# Finding the pressure at which Ge5Sn3 (P3m1) reaches a target lattice parameter a

Target: a lattice parameter a of 4.20 Å for Ge5Sn3 (P3m1), with a tolerance of 0.01 Å. We vary the pressure and calculate each case with GFN1-xTB in tblite 0.8.0. The settings we can actually compute are 0, 0.5, 1 and 2 GPa, and no others.

We start at 0 GPa and get 4.26 Å. The current value is too high, and pressure usually shortens the lattice parameters. So the next run uses 1 GPa. The result is 4.23 Å.

Fit a straight line to the last two results and the target lands at roughly 2.00 GPa. At 2 GPa, the nearest setting, we get 4.20 Å. The result matches 4.20 Å within the tolerance, which ends the search after three runs.